Finding the biaxial strain in the (10-10) plane that sets the mean nearest-neighbour distance of CdS (wurtzite)

For CdS (wurtzite), the biaxial strain in the (10-10) plane is changed until the mean nearest-neighbour distance is 2.5439 Å, within 0.0007 Å. All runs are done with vdW-DF-cx in SIESTA. Only the values -1, 0, +1 and +2 % can be sampled in the calculations.

The search begins at 0 %, which gives 2.5407 Å. The last value was too low. It is known that stretching a crystal usually moves its atoms apart. This points to +2 % as the next setting. The run gave 2.5479 Å. From a straight line through the last two points, the target lies at about +0.9 %. The run at +1 % gives 2.5441 Å. The result is within the tolerance, so the search stops. In total we made three runs.